We looked for the strain along [100] under uniaxial stress at which the maximum atomic spin moment of FeB (Pnma) comes to 1.128 μB, allowing a tolerance of 0.004 μB. Each run used PBEsol in GPAW. Bear in mind that we can only look at -4.5, -3, -1.5 and 0 %, since those are the settings for which runs can be done here.

Starting from -1.5 %, the first result is 1.155 μB.

That is too high, and one run alone does not show which way to move, so a second run was made at -4.5 %. It gives 1.091 μB.

A straight-line estimate through the last two runs lands at about -2.8 %. Since -3 % is the nearest available setting, that was run next, giving 1.130 μB.

The search is finished: the result lies within the tolerance, reached in three runs.